Finding a target volume per atom among crystals of space group P31m

Using r2SCAN in VASP, we calculate the volume per atom of candidates from a set of 11 crystals of space group P31m, one at a time, until one lies within 0.5 Å³ of 29.6 Å³.

The table below lists the mean atomic mass of each candidate, which is already known.

```
candidate   mean atomic mass (u)
Zn6P3I2Br                     68
Al6As5N                       46
Cd6TeS5                       80
ZnCd5O6                       60
PtPb2                        203
GeSn6C5                       70
Cd6Te5Se                     116
PtBi2                        204
Mg3Si2GeP6                    32
In6As5N                       90
Ga6As5N                       67
```

Within crystals of space group P31m, earlier results link the two properties. Crystals with a higher mean atomic mass mostly have a larger volume per atom, and we pick the next candidate with this in mind.

First we calculate Cd6Te5Se and get 34.1 Å³. The value is above the target, so we go to a lower mean atomic mass. Zn6P3I2Br, with 68 u, gives 25.6 Å³. The last two results give a linear estimate of about 91 u for the mean atomic mass. Of the crystals still left, In6As5N is closest at 90 u. Its result is 25.8 Å³. After three runs, the search ends without a match. Going by the results so far and the rule we used to choose candidates, the crystal we want should have a mean atomic mass between 90 u and 116 u, but none of the untried candidates falls in that range. The closest result was the one for In6As5N, at 25.8 Å³.